Adjusting the pressure to reach a set density in Au (fcc)

At which pressure does the density of Au (fcc) come to 20.51 g/cm³, within 0.06 g/cm³? This was determined from PET-OMAD-S calculations performed in UPET 0.3.1. Runs are available at 0, 3, 6 and 12 GPa and at no other settings.

The search started at 0 GPa, where the value obtained was 19.31 g/cm³.

The current result was too low, and given that pressure raises the density, the appropriate next setting was 6 GPa. This run returned 19.99 g/cm³.

A linear estimate based on the last two runs places the target near 10.6 GPa. We therefore calculated at 12 GPa, the closest available setting, and obtained 20.55 g/cm³.

With this value inside the tolerance, the search was concluded.